At which isotropic strain does the band gap of Rb2InAgF6 (Fm-3m) reach 2.16 eV, within 0.02 eV? Calculations with r2SCAN in the unnamed plane-wave code can answer this. Runs were possible at a fixed set of settings only. These were -2.65, 0, +3.15 and +3.71 %.

At 0 %, the calculation gives 2.35 eV.

That is too high. One run does not show which way to go, so we try −2.65 %. It gives 2.17 eV.

The value is within the tolerance. No further runs are needed.